At which biaxial strain in the (100) plane does the mean nearest-neighbour distance of Zn4Cd4Te7S (Cm) come to 2.6187 Å, within 0.0010 Å? To answer this, MACE-MPA-0+D3(BJ) calculations are run in MACE 0.3.16 at several settings. Only the settings -2, -1, 0, +1 and +2 % can be computed.

At 0 %, the first calculation gives 2.6309 Å.

Because stretching a crystal usually moves its atoms apart, and the value so far is too high, the workflow moves to -1 %. This run gives 2.6249 Å.

A straight line through the last two runs reaches the target at about -2.0 %. The nearest available setting is -2 %, which gives 2.6187 Å.

This value matches 2.6187 Å within the tolerance, which ends the search.